### Finding a crystal with a given maximum zone-centre phonon frequency without LO shift among crystals of space group F-43m

We have 12 crystals of space group F-43m. We want one with a maximum zone-centre phonon frequency without LO shift of 725 cm⁻¹, give or take 20 cm⁻¹. Each candidate is calculated separately with MACE-MPA-0 in MACE 0.3.16.

We do know the mean atomic mass of every candidate. The table lists it:

| candidate | mean atomic mass (u) |
|---|---|
| CaMgAl4O8 | 21 |
| ZrNi4Cu | 65 |
| LiLaHfTiO6 | 47 |
| Ag2PdSn | 110 |
| MnFeNi2 | 57 |
| AlCu2Ru | 64 |
| BaHfTiSnO6 | 58 |
| Mg4ZrSnO8 | 31 |
| ZnCdRh4O8 | 51 |
| BaSrTiRuO6 | 47 |
| LiScIr4O8 | 68 |
| ScVIr6B | 140 |

Among crystals of space group F-43m, earlier results link the two properties. A higher mean atomic mass mostly comes with a lower maximum zone-centre phonon frequency without LO shift. That guides the next choice.

We calculate Ag2PdSn first and get 134 cm⁻¹.

Too low. We move to Mg4ZrSnO8, whose mean atomic mass is lower at 31 u. That gives 716 cm⁻¹.

That is close enough to the target. This crystal is the one, and it took two runs to find.